For HfNb2Pb3O9 (Cmmm), which biaxial strain in the (001) plane gives a density of 9.14 g/cm³, within 0.03 g/cm³? I find out by running PBE calculations in CP2K 2026.2. I can only run the calculations at -2.4, -1.2, 0, +1.2 and +2.4 %, so the answer must be picked from these settings.

Starting at 0 %, I obtain 8.98 g/cm³.

The current result is too low. I use the fact that stretching a crystal usually lowers its density to choose the side, and run -1.2 %. The result is 9.12 g/cm³.

That is within the tolerance, which ends the search.